Target: a lattice parameter a of 4.143 Å ± 0.008 Å for Sb2Te3 (R-3m). Setting varied: pressure. Method: r2SCAN+D3(BJ) in VASP 6.6.1. Runs are available only at 0, 2, 4, 6 and 8 GPa.

At 0 GPa, the starting point, the result is 4.279 Å.

The last result is too high. Given that pressure usually shortens the lattice parameters, the search continues with 4 GPa. The result there is 4.189 Å.

A linear estimate from the last two runs puts the target near 6.0 GPa. The closest setting available is 6 GPa, and it yields 4.148 Å.

The value falls inside the tolerance, and the search ends here.